**Finding the strain along [001] under uniaxial stress that gives Ge2Sn2Se7S (Cm) a chosen mean nearest-neighbour distance**

The goal here is to find the strain along [001] under uniaxial stress at which Ge2Sn2Se7S (Cm) has a mean nearest-neighbour distance of 2.582 Å, within 0.001 Å. We answer this with PET-MAD-S 1.6+D3(BJ), using UPET 0.3.1. Keep in mind that the settings are fixed in advance. Only 0, +1, +2 and +3 % can be used.

We start at +3 %. This gives 2.592 Å. To correct a value that is too high, we use the fact that stretching a crystal usually moves its atoms apart. This leads to +1 %, and the run gives 2.582 Å. That is close enough to 2.582 Å, and no further runs are needed.